The objective is to find, among 11 films that contain tungsten, a crystal whose surface energy is 1.04 J/m² within 0.08 J/m². Each candidate is calculated separately with PBE in VASP.

The table below lists the mean nearest-neighbour distance of each candidate, as known from earlier calculations.

| candidate | crystal structure | film | mean nearest-neighbour distance (Å) |
|---|---|---|---|
| TaWO4(010) | Cmmm | 10.7 Å | 1.9850 |
| W5Mo(010) | Cmmm | 4.5 Å | 2.6007 |
| WMoSi4(010) | Cmmm | 15.7 Å | 2.5750 |
| WO2(001) | P4_2/mnm | 4.1 Å | 1.9628 |
| CrW4(0001) | R-3m | 13.5 Å | 2.6174 |
| Zr3Ru2WSi3(010) | Amm2 | 5.9 Å | 2.5664 |
| Co3W(0001) | P6_3/mmc | 6.1 Å | 2.4805 |
| AgW2(11-20) | CdI2 type | 9.3 Å | 2.6602 |
| NbW4(0001) | R-3m | 4.6 Å | 2.5064 |
| NiWO4(001) | P2/c | 9.9 Å | 1.8649 |
| NbW(010) | Cmmm | 20.5 Å | 2.7691 |

The selection relies on a trend seen in earlier results for films that contain tungsten: those with a larger mean nearest-neighbour distance mostly have a higher surface energy. A first calculation, for AgW2(11-20), gives 2.20 J/m². To lower the result, the next crystal has a smaller mean nearest-neighbour distance: TaWO4(010), at 1.9850 Å. Its calculation gives 1.37 J/m². With the result too high, a candidate with a smaller mean nearest-neighbour distance is selected, namely NiWO4(001) at 1.8649 Å. It yields 1.09 J/m². This crystal matches the target of 1.04 J/m² within the tolerance. The search ends after three runs.